The target is a volume per atom of 9.296 Å³ for TiN (rock salt), with a tolerance of 0.030 Å³. The biaxial strain in the (001) plane is varied between runs, each calculated with PBE in Quantum ESPRESSO. At settings other than -2, -1, 0, +1 and +2 %, no runs could be done.

The calculation at 0 % serves as a starting point and gives 9.578 Å³.

The current result is too high, and stretching a crystal usually gives it more volume. This fixes the side on which the next setting is chosen. At −2 % the calculation gives 9.275 Å³.

Since this value satisfies the tolerance, the search terminates after two runs.